This search goes through 10 crystals that contain tellurium to find one with a maximum zone-centre phonon frequency without LO shift of 201.33 cm⁻¹ within 9.00 cm⁻¹. The calculations use PET-OMAD-S+D3(BJ) in UPET, one crystal at a time.

Previous calculations have established the mean nearest-neighbour distance of each candidate. These values are collected here.

| candidate | structure | mean nearest-neighbour distance (Å) |
|---|---|---|
| Cd3TeSe2 | Cmc2_1 | 2.64 |
| ZnCd2Te3 | I-4m2 | 2.69 |
| Mo4Te3Se2S3 | Pm | 2.47 |
| Cd2TeSe | R3m | 2.65 |
| MoTeSe | Pm | 2.57 |
| Mg2Cd2TeS3 | R3m | 2.48 |
| MoTeSe | Cm | 2.57 |
| MgZn2CdTe4 | Pm | 2.64 |
| W4TeS7 | P3m1 | 2.42 |
| MgZn5Te3Se3 | P3m1 | 2.49 |

In earlier results for crystals that contain tellurium, crystals with a larger mean nearest-neighbour distance were mostly found to have a lower maximum zone-centre phonon frequency without LO shift. This is taken into account when selecting the next candidate.

The search begins with MoTeSe (Cm). Its calculated maximum zone-centre phonon frequency without LO shift is 325.98 cm⁻¹.

The result lies above the target. We therefore move to a larger mean nearest-neighbour distance and calculate ZnCd2Te3 (2.69 Å), which yields 186.55 cm⁻¹.

From a linear estimate through the last two results, the target lies near a mean nearest-neighbour distance of 2.68 Å. The closest remaining candidate is Cd2TeSe, at 2.65 Å, which gives 184.55 cm⁻¹.

The step to Cd2TeSe increased the distance to the target. Clearly the mean nearest-neighbour distance does not account for everything, so we continue. To bring the value up, we go to a smaller mean nearest-neighbour distance. The candidate Cd3TeSe2, at 2.64 Å, gives 200.49 cm⁻¹.

It matches the target of 201.33 cm⁻¹ within the tolerance, and the search stops after four runs.